Adjustment of biaxial strain in its plane to reach the required mean nearest-neighbour distance of VPBr (single layer)

This memo records a search for the biaxial strain in its plane at which VPBr (single layer) has a mean nearest-neighbour distance of 2.4271 Å, within 0.0010 Å, using PBEsol in GPAW. Only the settings -1, 0, +1 and +2 % can be run.

At 0 %, the first result is 2.4130 Å.

Value so far: too low. Known behaviour: stretching a crystal usually moves its atoms apart. Next setting: +2 %, result 2.4267 Å.

The target of 2.4271 Å is met within tolerance, and the search stops here.